To find which of 9 crystals that contain carbon reaches an elastic constant C11 of 451.04 GPa (within 10.00 GPa), I calculated candidates one after the other using PBEsol in the unnamed code.

I have listed the volume per atom for every candidate below, as known from earlier calculations.

```
candidate	volume per atom (Å³)
HfTiAsC (P4/mmm)	15.0
TaSiC2 (R3m)	12.1
TiNbC2 (I4_1/amd)	10.5
Si5GeC6 (P3m1)	10.6
Si8GeSnC10 (R3m)	11.0
Ta2Nb4C3 (P-3m1)	13.8
YInCO (P6_3mc)	15.4
HfTiCN (P4mm)	10.8
HfTi3C4 (P4/mmm)	10.5
```

Earlier results for crystals that contain carbon show that those with a larger volume per atom mostly have a lower elastic constant C11, so I used that to guide the choice.

I started with HfTiAsC, which gave 281.74 GPa.

Too low, so I picked TaSiC2, whose volume per atom of 12.1 Å³ is smaller. Its result was 400.73 GPa.

With the result too low, Si8GeSnC10 came next because of its smaller volume per atom (11.0 Å³). It gave 444.77 GPa.

That matches the target of 451.04 GPa, so the search among the crystals ended here after three runs.